# Search over thickness of a hydrogen-capped film with (0001) faces for a chosen minimum direct gap of Ge (P6_3/mmc)

The target was a minimum direct gap of 0.38 eV for Ge (P6_3/mmc), within 0.03 eV, reached by varying the thickness of a hydrogen-capped film with (0001) faces. The calculations used rSCAN in VASP. Runs were possible only at 6.6, 9.9, 13.2 and 16.5 Å.

A first calculation at 9.9 Å returned 0.50 eV. Too high, but one point did not fix the direction. A second run at 6.6 Å gave 0.80 eV.

The result moved away from the target. A run on the other side, at 16.5 Å, gave 0.28 eV. The target lay between the results at 9.9 Å and 16.5 Å, so the next run was at 13.2 Å, between them. It gave 0.36 eV. This was close enough to 0.38 eV to end the search. In total it took four runs.